**Search over pressure for the target change in volume per atom of Sr2Al5Ga3 (P2)**

Target: a change in volume per atom of -3.19 % for Sr2Al5Ga3 (P2), tolerance 0.20 %. Variable: pressure. Calculations: PBEsol in GPAW 26.7.0. Calculations can be carried out for 1, 2, 3 and 4 GPa only, and at no other setting.

Starting at 3 GPa, the calculation gives -4.59 %. The value is too low, and the direction of change is not yet known. A second run at 4 GPa gives -5.90 %. From a straight line through the two latest results, the target falls at roughly 1.9 GPa. The closest available setting is 2 GPa. It yields -3.18 %. The target of -3.19 % is met within tolerance, and the search stops here.

All runs described above are listed below in the order in which they were made.

| pressure (GPa) | change in volume (%) |
|---|---|
| 3 | -4.59 |
| 4 | -5.90 |
| 2 | -3.18 |